Using PBEsol in VASP, we seek the biaxial strain in the (100) plane for which the minimum optical phonon frequency of SrAl4 (I4/mmm) comes to 57.1 cm⁻¹, allowing a tolerance of 0.6 cm⁻¹. Runs were possible at -0.8, 0, +0.8 and +1.6 % and at no other settings, which limits the question to these points.

At +1.6 %, the initial run gives 68.2 cm⁻¹. With the first run at a limit of the range and its value too high, the search could move in one direction only. It turned next to 0 %, and the result was 65.2 cm⁻¹. Since the last change was in the right direction but too small, we go further to -0.8 % and obtain 57.2 cm⁻¹. The value is therefore acceptable, and the search concludes after three runs in total.